I sought the biaxial strain in the (10-10) plane at which the in-plane stress of La4Zr3O12 (R-3) comes to 1.64 GPa with a tolerance of 0.40 GPa, running PBE calculations in VASP at several settings. The available data are limited to the settings -1.6, -0.8, +0.8 and +1.6 %.

The run at -0.8 %, with which I began, gives -1.82 GPa. The value so far is too low. Since more stretching needs more tensile stress, I move to +1.6 %, which gives 3.33 GPa. Drawing a straight line through the two most recent points, I expect the target at about +0.81 %. The nearest setting I can use is +0.8 %, giving 1.71 GPa. The search ends at +0.8 % with 1.71 GPa, within tolerance of the target, after three runs.

I summarise the runs of this section in the table below, keeping the order in which they were done.

```
strain (%)  in-plane stress (GPa)
-0.8                        -1.82
1.6                          3.33
0.8                          1.71
```